Finding the thickness of a film with (101) faces that gives TiAu4 (I4/m) a chosen mean nearest-neighbour distance

For TiAu4 (I4/m), I searched for the thickness of a film with (101) faces that gives a mean nearest-neighbour distance of 2.733 Å within 0.004 Å, using calculations with r2SCAN in the unnamed plane-wave code. The settings available to me were 6.7, 10.1, 13.5 and 16.9 Å, and no others.

The first calculation was at 16.9 Å, and the result was 2.761 Å.

I began with the extreme setting, but the value it gave was too high. All remaining settings lay on one side of it. With 10.1 Å I obtained 2.736 Å.

Because this result is within the tolerance of the target, I did not need any further runs.